Which of 14 crystals that contain tantalum has an elastic constant C11 of 209.9 GPa, within 10.0 GPa? To answer this, the elastic constant C11 of one candidate after another is calculated with MACE-MPA-0 in MACE 0.3.16.

For each candidate, the volume per atom has been computed before. The following table lists these values.

| candidate | structure | volume per atom (Å³) |
|---|---|---|
| TaNb3C2N2 | R-3m | 11.152 |
| TaNbGe2 | R-3m | 17.860 |
| TaCrN2 | R-3m | 9.548 |
| TaCrN | P4/nmm | 11.158 |
| HfTa3Al2C2 | P3m1 | 14.912 |
| Ta2VN3 | P3 | 10.728 |
| TaAl2Co | I-4m2 | 14.539 |
| HfTaGe2 | P4/mmm | 18.699 |
| NaTiTa2O6 | Fm-3m | 12.675 |
| HfTaAl4C5 | R3m | 11.636 |
| Rb2TaNbO6 | Fm-3m | 13.654 |
| Cs2TaNbO6 | P4/mmm | 14.442 |
| CaTaFe4 | F-43m | 14.596 |
| Hf3Ta2Al3 | P6_3/mcm | 18.666 |

Previous work on crystals that contain tantalum indicates that a larger volume per atom usually accompanies a lower elastic constant C11. This relation helps decide which candidate to try next. For HfTa3Al2C2, the first candidate, the result is 344.6 GPa. The value is above the target. The next candidate therefore has a larger volume per atom: HfTaGe2, at 18.699 Å³, gives 198.2 GPa. A straight line through the last two results puts the target at a volume per atom of about 18.396 Å³. Of the candidates left, Hf3Ta2Al3 (18.666 Å³) comes nearest, and it gave 212.8 GPa. This is the crystal the search was looking for, so no further candidates need to be checked.